Among 12 crystals of three elements, one with a minimum direct gap of 2.620 eV, within 0.200 eV, is sought. Candidates are calculated one at a time with mBJ in VASP. The crystal structures were relaxed beforehand with PBE. The candidates, with their known mean atomic mass:

```
candidate,structure,mean atomic mass (u)
AgSbO3,R-3,55.5
ZnGeO3,C2/c,37.2
YAlO3,Pnma,32.8
MgTa2O6,P4_2/mnm,53.6
Zn2TeSe,P-4m2,84.3
Zn2TeSe,P3m1,84.3
Hf5GeN8,I-4,76.9
NaLiGe2,C2/c,43.8
Mg2Zn3O5,Imm2,32.5
InBO3,R-3c,34.7
GaIn3N4,Cm,58.8
CaZn3Te4,Amm2,93.3
```

For crystals of three elements, earlier results link a higher mean atomic mass mostly to a smaller minimum direct gap. The search uses this to choose candidates.

The search starts with InBO3, whose minimum direct gap comes out as 5.053 eV. Too high. Next is GaIn3N4, whose mean atomic mass is higher at 58.8 u, giving 0.982 eV. By a straight line through the last two results, the target lies at a mean atomic mass of about 49.1 u. MgTa2O6 (53.6 u) is nearest and yields 4.135 eV. A straight line through the last two points calls for a mean atomic mass of about 56.1 u. AgSbO3, whose mean atomic mass is 55.5 u, comes nearest and gives 1.363 eV. Search ended without a match after four runs. From the results and the search rule, the wanted crystal should have a mean atomic mass between 53.6 u and 55.5 u, but no untried candidate falls in that range. Closest result: AgSbO3, at 1.363 eV.